A value of the share of Ti replaced by Hf is looked for at which the volume per atom of TiC (rock salt) lies within 0.100 Å³ of 12.226 Å³. The calculations are done in VASP 6.6.1 with PBEsol. The choice of settings is limited, since a run can be set up only at 0, 25, 50, 75 and 100 %.

The first run is made at 75 %, and a value of 11.708 Å³ is obtained. The result is too low, but with only one run it is not known which way the setting should be changed. A second run is therefore made at 100 %, and 12.208 Å³ is obtained. The target is therefore met within the tolerance, and the search ends here after two runs.